**Which of the crystals of space group P4/nmm reaches the wanted effective electron mass**

The question here is which of 11 crystals of space group P4/nmm has an effective electron mass of 0.591 mₑ, within 0.020 mₑ. The effective electron mass is calculated for one candidate at a time with PBE in VASP. As a starting point, the workflow draws on earlier calculations of the band gap, listed here for every candidate.

```
candidate   band gap (eV)
LaClO                4.10
CsRbHgPdI6           0.97
BaClF                5.44
PBrF4                2.12
LiPbOF               2.34
PIF4                 1.83
Ag2HBr               1.20
BaBrF                4.86
ZrSO                 0.79
SrZnNF               1.21
RbKSeBr6             1.71
```

Earlier results for crystals of space group P4/nmm indicate that a larger band gap mostly goes with a larger effective electron mass, and the workflow uses this to choose among the candidates.

The first calculation, for Ag2HBr, yields 0.525 mₑ.

The result falls short of the target, so the search moves to RbKSeBr6, whose band gap of 1.71 eV is larger. It gives 0.413 mₑ.

The result for RbKSeBr6 moved away from the target, against the rule of thumb, which shows that band gap is not all that matters. The search continues. Since the result lies below the target, a crystal with a larger band gap is taken next: LiPbOF, at 2.34 eV, which gives 0.943 mₑ.

A linear estimate based on the last two results points to a band gap of about 1.92 eV, so PIF4, whose band gap of 1.83 eV is nearest among those left, is calculated next. It gives 0.529 mₑ.

Following a straight line through the previous two results, the target should lie at a band gap near 1.91 eV. Of the crystals not yet calculated, PBrF4 (2.12 eV) is closest, giving 0.583 mₑ.

Since the result lies within the tolerance around the target of 0.591 mₑ, this crystal is the one sought, and the search is complete.